**Selecting a crystal by volume per atom from crystals of space group Pm-3n**

Candidates come from a set of 13 crystals of space group Pm-3n, and PBE calculations in VASP give the volume per atom of each in turn until one reaches 11.5 Å³, within 1.0 Å³.

The mean atomic mass of each candidate is already known and appears in the table below.

```
candidate  mean atomic mass (u)
SnF3                       43.9
Ag                        107.9
La                        138.9
CsBe3S3                    36.6
Mn                         54.9
Si3B                       23.8
PtGe3                     103.2
GaF3                       31.7
Se                         79.0
Sm3H                      113.0
BeH3                        3.0
Na                         23.0
C                          12.0
```

Among crystals of space group Pm-3n, a higher mean atomic mass mostly goes with a larger volume per atom, according to earlier results. The search uses this to choose among the candidates.

The first candidate is Sm3H, with a volume per atom of 28.4 Å³.

Too high, so we turn to SnF3, whose mean atomic mass of 43.9 u is lower. It gives 11.3 Å³.

This crystal is the one the search looks for, so the search ends here.